### Selection of sheets that contain gallium by ionisation energy

The task is to identify which of 8 sheets that contain gallium has an ionisation energy of 5.768 eV, within 0.030 eV. The ionisation energy is calculated for one candidate at a time with LDA in VASP 6.6.1.

The table below lists the band gap of each candidate, as known from earlier calculations.

| candidate | form | band gap (eV) |
|---|---|---|
| GaInSe2 | 2 layers | 1.077 |
| GaP | single layer | 1.520 |
| GaSBr | single layer | 1.324 |
| GaS | single layer | 2.493 |
| GaN | single layer | 2.442 |
| GaSe | turned 180°, Se over Se | 1.758 |
| GaAs | single layer | 0.262 |
| Ga3TeSeS | single layer | 1.720 |

Among sheets that contain gallium, a larger band gap has in earlier results mostly gone with a higher ionisation energy. The choice of candidates is guided accordingly.

Starting with GaP, the calculation yields an ionisation energy of 5.543 eV.

Since the result falls short of the target, the next candidate should have a larger band gap. This is GaSe (1.758 eV), which gives 5.769 eV.

The crystal sought has thus been found after two runs.